We have 8 crystals of space group I422 and want one whose band gap is 2.94 eV, give or take 0.07 eV. We calculate the band gap for one candidate after another with HSE06@PBE in GPAW 26.7.0. The structures we start from come out of an earlier relaxation with r2SCAN, not with the method used here. For each candidate, the mean atomic mass is already known. Here it is:

```
candidate    mean atomic mass (u)
KLiSn4I10                     112
KNaIn2Te4                     100
KLiSn4Cl10                     55
CsLiSn4Cl10                    61
Sr2Hf2TeO5                     74
KLiSn4Br10                     82
NaLiSn4Cl10                    54
CsKH2F4                        31
```

Here the mean atomic mass helps us. For crystals of space group I422, earlier results show that a higher mean atomic mass mostly means a smaller band gap, so we pick candidates accordingly. First up is KLiSn4Cl10. It comes out at 3.75 eV. That lands too high. We choose CsLiSn4Cl10, which has a higher mean atomic mass of 61 u, and get 3.76 eV. The result for CsLiSn4Cl10 moves away from the target, against the rule of thumb, so mean atomic mass is not all that matters. We keep searching. Since we're above the target, we try Sr2Hf2TeO5, with its higher mean atomic mass of 74 u. It gives 2.92 eV. This crystal fits 2.94 eV, and the search ends here after three runs.